## Target volume per atom of BeSO4 (I-4) via control of pressure

Target: volume per atom of BeSO4 (I-4) equal to 11.598 Å³, tolerance 0.070 Å³. Variable: pressure. Method: AM05. Program: VASP. Runs are available only at the following settings: 0, 1.5, 3 and 4.5 GPa.

Starting at 4.5 GPa, the result is 10.719 Å³. Because pressure lowers the volume per atom, and the value obtained so far is too low, the search moves to 3 GPa. This run gives 11.123 Å³. A straight line through the last two runs reaches the target at about 1.2 GPa. The nearest available setting is 1.5 GPa, which gives 11.604 Å³. At 1.5 GPa, with 11.604 Å³, the condition is fulfilled, and the search ends after three runs.